Tuning the Poisson's ratio of Rb2Te (antifluorite) by strain along [001] under uniaxial stress

Runs with PBEsol in Quantum ESPRESSO determine at which strain along [001] under uniaxial stress the Poisson's ratio of Rb2Te (antifluorite) comes to 0.3118, within 0.0005. Runs are possible only at the following settings: -3, -2, -1 and 0 %.

A first run at 0 % yields 0.3060. Because the first run, at the end of the range, already came out too low, the search moves to the remaining side and continues with -2 %: 0.3120. That is close enough to the target, so the search stops here. An interpolation between runs gives about -1.93 % for exactly 0.3118.